The question was at which biaxial strain in the (001) plane the effective electron mass of LaYAl2O6 (I-42m) reaches 0.663 mₑ, to within 0.004 mₑ. I've tried to answer it with PBE calculations in VASP 6.6.1. We can run at -3, -1.5, 0, +1.5 and +3 %, but not at anything in between or beyond those.

To begin with I did a run at +3 % and got 0.722 mₑ. The first run used a setting at one end of the range, and its result was too high. That leaves only the settings on one side, so I tried +1.5 % next, which gave 0.690 mₑ. A linear estimate from the last two points puts the target at roughly +0.2 %, so the next run was at 0 %, the closest available setting, giving 0.663 mₑ. That falls within the tolerance, so no further runs were needed.